The task is to find, among 10 crystals that contain tin, one whose band gap is 1.493 eV within 0.080 eV. The band gap comes from PW91 calculations in FLEUR, run for one candidate at a time. The crystal structures were relaxed with PBEsol beforehand, and these calculations use those geometries.

For each candidate the mean atomic mass is already available, as listed here.

| candidate | structure | mean atomic mass (u) |
|---|---|---|
| GeSn | zinc blende | 95.67 |
| HfTiSn2O8 | P-1 | 49.31 |
| Sr2ZrSnO6 | Fm-3m | 48.12 |
| TiGeSn2O8 | P-1 | 40.49 |
| Nb2SnS | Imm2 | 84.15 |
| Ge3SnTe4 | Pm-3m | 105.88 |
| SnC | zinc blende | 65.36 |
| CaSn3Se2S2 | P4/mmm | 77.28 |
| Mg3ZnSn2O8 | R-3m | 35.98 |
| Hf3Sn3N8 | R-3m | 71.69 |

In earlier results for crystals that contain tin, the mean atomic mass and the band gap mostly move in opposite directions. A higher mean atomic mass therefore points to a smaller band gap, and that guides the choice. First up is Sr2ZrSnO6. Its band gap comes out at 4.296 eV. The last result lies above the target. Going to a higher mean atomic mass, the choice is GeSn with 95.67 u, giving 0.000 eV. The straight line through the two most recent results crosses the target at a mean atomic mass of about 79.14 u. CaSn3Se2S2, at 77.28 u, is the closest candidate left and gives 0.000 eV. The last result lies below the target. Going to a lower mean atomic mass, the choice is HfTiSn2O8 with 49.31 u, giving 2.110 eV. Drawing a straight line through the last two results gives a mean atomic mass of roughly 57.49 u. The closest remaining match is SnC at 65.36 u, with a result of 0.781 eV. After five runs, the search ends without a match. Going by the results so far and the rule that guided the search, the crystal we want should have a mean atomic mass between 49.31 u and 65.36 u, but none of the untried candidates falls in that window. The closest result was that of HfTiSn2O8, at 2.110 eV.